**Matching a required maximum zone-centre phonon frequency without LO shift within a set of crystals of three elements**

From 8 crystals of three elements, a crystal is to be identified whose maximum zone-centre phonon frequency without LO shift is 206.59 cm⁻¹, within 30.00 cm⁻¹. The maximum zone-centre phonon frequency without LO shift is obtained one candidate at a time from SevenNet-0 calculations in SevenNet 0.13.0.

The mean atomic mass is known for every candidate and is given in the following table.

```
candidate,structure,mean atomic mass (u)
HfGeO4,P-6m2,53
TaVN2,P3m1,65
HfGeO4,P4/nbm,53
La4BiSb,I4mm,148
AlCoCu,P3m1,50
Al2Cd3O6,R3m,44
Pb6TeSe5,P3m1,147
InAg2Au,P3m1,132
```

The choice is guided by earlier results for crystals of three elements: where the mean atomic mass is higher, the maximum zone-centre phonon frequency without LO shift mostly takes a smaller value.

The first crystal calculated is HfGeO4 (P4/nbm), with a result of 768.15 cm⁻¹.

Since the value is too high, a candidate with a higher mean atomic mass is chosen, namely InAg2Au (132 u). The calculation gives 145.90 cm⁻¹.

As the value falls short of the target, the next candidate should have a lower mean atomic mass. This is TaVN2, at 65 u, which gives 507.75 cm⁻¹.

Since the required mean atomic mass should lie between 65 u and 132 u, as the results and the guiding rule indicate, and since no untried candidate has a mean atomic mass in that interval, the search closes without a result. The closest value found was InAg2Au's, 145.90 cm⁻¹.